Screening of crystals of space group R3 for a given volume per atom

Target: volume per atom of 13.416 Å³ (tolerance 0.200 Å³). Candidates: 13 crystals of space group R3. Method: LDA, VASP 6.6.1, one candidate per run.

Known values of mean atomic mass for all candidates:

\begin{tabular}{lr}
\hline
candidate & mean atomic mass (u) \\
\hline
Si3Ge3N8 & 30 \\
LiTaNbAgO6 & 48 \\
ZrPbBi2O6 & 81 \\
Ga3InO6 & 42 \\
Co3NiSi4 & 43 \\
KLiTaNbO6 & 42 \\
Ag2BiSbO6 & 64 \\
Fe4Si3Pb & 64 \\
Co4Si3Ge & 49 \\
Hf3Si3N8 & 52 \\
TiPbBi2O6 & 77 \\
Zn4CdGeO6 & 45 \\
HfPbBi2O6 & 90 \\
\hline
\end{tabular}

The choice of the next candidate follows a trend seen in earlier results for crystals of space group R3: a higher mean atomic mass mostly comes with a larger volume per atom. Candidate 1: Zn4CdGeO6, result 12.252 Å³. Too low. Next candidate with a higher mean atomic mass: Ag2BiSbO6 (64 u), result 13.398 Å³. The result matches 13.416 Å³, so this crystal is the one sought. The search ends after two runs.